For TaS2 (P6_3/mmc), we look for the pressure giving a volume per atom of 19.097 Å³, accepting results within 0.080 Å³. The calculations use optB88-vdW in CP2K 2026.2. The permitted settings are fixed at 0, 1.5, 3 and 6 GPa, and no other values can be requested.

Starting at 6 GPa gives a value of 18.001 Å³.

Because pressure lowers the volume per atom and the current value is too low, the workflow selects 3 GPa as the next setting. It returns 18.693 Å³.

A straight line through the last two runs reaches the target at about 1.2 GPa. The nearest available setting is 1.5 GPa, which gives 19.124 Å³.

As this falls within the tolerance, the search is complete after three runs.